# The volume per atom of Al2O3 (R3m) as a function of biaxial strain in the (0001) plane

Our task is to find the biaxial strain in the (0001) plane that brings the volume per atom of Al2O3 (R3m) to 9.00 Å³, within 0.02 Å³. Each trial is a calculation with PBEsol, run in the unnamed plane-wave code. The available settings are limited to -0.75, 0, +0.75 and +1.5 %. Other settings cannot be computed.

A first calculation at 0 % gives 9.10 Å³.

Here the result is too high. Since stretching a crystal usually gives it more volume, we can tell where to look rather than guess. The next run uses -0.75 %, and it yields 8.99 Å³.

This meets the target of 9.00 Å³ within the tolerance. The search took two runs.